The aim is to find, among 9 crystals of three elements, one with a transverse speed of sound of 2.55 km/s (tolerance 0.06 km/s). Candidates are calculated one by one using PET-OMat-S in UPET 0.3.1.

The table below lists the volume per atom of each candidate, taken from earlier calculations.

<table>
<tr><th>candidate</th><th>structure</th><th>volume per atom (Å³)</th></tr>
<tr><td>TiTaO4</td><td>Pnc2</td><td>11.370</td></tr>
<tr><td>CoCuRu2</td><td>Pmm2</td><td>12.701</td></tr>
<tr><td>TaVNi4</td><td>Pmmn</td><td>12.396</td></tr>
<tr><td>TiTaCu</td><td>P4/nmm</td><td>15.733</td></tr>
<tr><td>NaLiGa8</td><td>C2/m</td><td>20.112</td></tr>
<tr><td>Pb4TeS3</td><td>Pm-3m</td><td>29.386</td></tr>
<tr><td>TiAlAg6</td><td>Pmm2</td><td>17.189</td></tr>
<tr><td>Al2CoNi</td><td>P2_1</td><td>12.188</td></tr>
<tr><td>NbNiPt</td><td>Imm2</td><td>14.740</td></tr>
</table>

For crystals of three elements, earlier results link a larger volume per atom to a lower transverse speed of sound in most cases, so candidates were chosen with this in mind.

1. Starting with TiTaCu, the calculated transverse speed of sound is 2.11 km/s.
2. As the result falls short of the target, the next candidate has a smaller volume per atom. Al2CoNi (12.188 Å³) yields 3.48 km/s.
3. Taking the last two results as points on a straight line places the target at a volume per atom near 14.594 Å³. With 14.740 Å³, NbNiPt is the nearest remaining candidate. It gives 2.55 km/s.

As this is close enough to the target of 2.55 km/s, no further crystals were examined.